Calculations with r2SCAN in VASP 6.6.1 are used to search 8 crystals of three elements for a band gap of 2.21 eV, within 0.08 eV. One candidate is calculated at a time. The calculations were performed on structures that had been relaxed beforehand with LDA.

The mean atomic mass of each candidate is already known and is listed below.

```
candidate,structure,mean atomic mass (u)
ZrGeO4,Pmmn,37.98
Ta3VS10,Pm,65.31
CoWAs,P4/nmm,105.90
GeSeS,Cc,61.22
LaNbO4,P-4m2,49.30
Hf5CN4,R-3m,96.05
Ti3SnO8,C2/m,32.53
GeSn5C4,Imm2,71.42
```

Within crystals of three elements, earlier results show a smaller band gap for most of those with a higher mean atomic mass. This serves as a guide in choosing among the candidates.

The search begins with LaNbO4. Its band gap is calculated as 1.79 eV. The result lies below the target, so ZrGeO4 is taken next because of its lower mean atomic mass of 37.98 u. It gives 1.88 eV. To raise the result, the next crystal has a lower mean atomic mass: Ti3SnO8, at 32.53 u. Its calculation gives 2.18 eV. This crystal meets the target of 2.21 eV within the tolerance and is the one sought.